Which of these 12 crystals that contain lanthanum has a bulk modulus of 154 GPa, give or take 5 GPa? One candidate at a time, PET-OMat-S calculations in UPET 0.3.1 answer that.

Here is the mean nearest-neighbour distance for each candidate, taken from earlier calculations:

| candidate | structure | mean nearest-neighbour distance (Å) |
|---|---|---|
| La3InC | Pm-3m | 2.838 |
| LaMg2Pt9 | R-3m | 2.752 |
| AcLa | P4/mmm | 3.854 |
| NaLi2LaSb2 | P-3m1 | 2.942 |
| LaCoCuSi2 | I-4m2 | 2.536 |
| La3ScAg4 | Im-3m | 3.244 |
| LaAlFe2O6 | R3 | 2.005 |
| LaCu3Sn2 | P6/mmm | 2.782 |
| La2Ir2I | P6_3/mmc | 2.985 |
| LaHS | P4/nmm | 2.639 |
| LaAlGaAu3 | P2/m | 2.789 |
| CaLa5 | C2/m | 3.697 |

Among crystals that contain lanthanum, a larger mean nearest-neighbour distance mostly goes with a lower bulk modulus, at least in earlier results. That is a useful guide here.

The first candidate is CaLa5, and its bulk modulus comes out as 22 GPa. With the last result too low, LaAlFe2O6 follows (mean nearest-neighbour distance 2.005 Å, which is smaller), and it gives 155 GPa. With that, the search is over, since this crystal meets the target within tolerance.